# Finding a match for a specified band gap among crystals of three elements

We searched among 10 crystals of three elements for one with a band gap of 2.60 eV, within 0.10 eV, calculating the band gap with PBE in SIESTA 5.4.2 for one candidate at a time. Structural relaxation had been carried out separately with LDA before the properties were computed.

For all candidates, the mean atomic mass is available in advance and is summarized below.

| candidate | structure | mean atomic mass (u) |
|---|---|---|
| Al6CoCu | P-6m2 | 36 |
| LaLu3B | Pm-3m | 135 |
| Ti3TaC4 | P-43m | 47 |
| Si2GeN4 | Pm | 26 |
| Al8Co3Ir5 | Amm2 | 85 |
| LaAlO3 | cubic perovskite | 43 |
| W2Pb3O9 | R-3c | 81 |
| Zn5Hg3S8 | Pm | 74 |
| ZrTiO4 | P2_1 | 34 |
| NaLi3S2 | Fd-3m | 18 |

For crystals of three elements, a higher mean atomic mass has mostly been found alongside a smaller band gap in earlier results, which informed the order in which candidates were examined.

The first candidate, Ti3TaC4, gives a band gap of 0.00 eV. The value falls short of the target, and we therefore selected NaLi3S2, whose mean atomic mass of 18 u is lower. Its calculation gives 3.35 eV. A straight line through the last two results puts the target at a mean atomic mass of about 24 u. Of those left, Si2GeN4 comes nearest (26 u), and it gives 3.99 eV. Unexpectedly in light of the rule of thumb, Si2GeN4 brings the value further from the target, implying that more than the mean atomic mass is involved. We then continued the search. As the value lies above the target, the search continued with Al6CoCu, which has a higher mean atomic mass of 36 u and gives 0.00 eV. A straight line through the last two results puts the target at a mean atomic mass of about 29 u. Of the candidates left, ZrTiO4 comes nearest, with 34 u. It gives 2.62 eV. With agreement within the tolerance, this crystal is the one sought, found after five runs.